# Screening minimum direct gaps of crystals that contain magnesium

Which of 8 crystals that contain magnesium has a minimum direct gap of 3.1 eV, within 0.1 eV? Candidates are calculated one at a time with PBEsol in Quantum ESPRESSO 7.5. Known volumes per atom of the candidates, taken from earlier calculations:

```
candidate    structure  volume per atom (Å³)
MgO2              Pa-3                 9.465
Mg2Cd2TeSe3       P3m1                28.808
Mg5ZnSe6          C2/m                19.911
MgGe2SnN4           Cm                13.345
MgTiO3            P4mm                12.253
MgS           wurtzite                22.520
MgSiP2O8          Amm2                10.267
MgZnAl3GaO8        R3m                 9.731
```

Guiding the choice: in earlier results for crystals that contain magnesium, those with a larger volume per atom mostly had a smaller minimum direct gap.

1. A first calculation on MgZnAl3GaO8 returns 3.9 eV.
2. Above target, so the next pick is MgGe2SnN4, whose volume per atom, 13.345 Å³, is larger. Result: 1.5 eV.
3. The two most recent results, joined by a straight line, point to a volume per atom of roughly 10.936 Å³. MgSiP2O8, with 10.267 Å³, is the nearest remaining candidate, and its calculation gave 3.6 eV.
4. The linear estimate from the last two results is a volume per atom of about 11.000 Å³. Of the crystals left, MgTiO3, at 12.253 Å³, is nearest, and it gives 3.2 eV.

Found it. This crystal meets the tolerance after four runs.